To find a crystal among 15 crystals of four elements with a transverse speed of sound of 2.9 km/s (within 0.1 km/s), candidates were calculated one after another at the PET-OMat-S level using UPET. The previously known mean atomic masses of the candidates are collected in the following table.

```
candidate             mean atomic mass (u)
Mg2CdCuO4 (Pm)                       36.07
AlCuIrRu (P4mm)                      95.95
ScAlGaN3 (I4mm)                      30.61
ZrCo6Si2Ge4 (P-6m2)                  60.89
Pb4TeSeS2 (Cmmm)                    137.44
YAlIn2N4 (C2/m)                      50.19
Ni3RuSi3Ge (Pm)                      54.25
BaHfTi2O6 (R3)                       50.75
Ti2NbAl12Mo (P4/mmm)                 38.02
Ta3Co3RuGe (R3)                     111.67
W2SiGeO8 (Cmm2)                      49.70
FeCo8Se6S2 (I4/mmm)                  62.66
Sc2AlGaN4 (P-1)                      30.33
Na2Zn2SeC (P4mm)                     44.62
Y3Sc2InN6 (P2/m)                     46.29
```

In earlier results for crystals of four elements, crystals with a higher mean atomic mass mostly had a lower transverse speed of sound, which guides the selection here.

The search starts with ScAlGaN3, which yields a transverse speed of sound of 5.3 km/s. The value lies above the target, and the next candidate, AlCuIrRu, has a higher mean atomic mass of 95.95 u. It yields 2.6 km/s. Being too low, this led us to a candidate with a lower mean atomic mass, namely FeCo8Se6S2 (62.66 u), for which the calculation gives 2.6 km/s. The value lies below the target, and the next candidate, BaHfTi2O6, has a lower mean atomic mass of 50.75 u. It yields 2.8 km/s. This crystal is therefore the one that was looked for, and the search ends after four runs.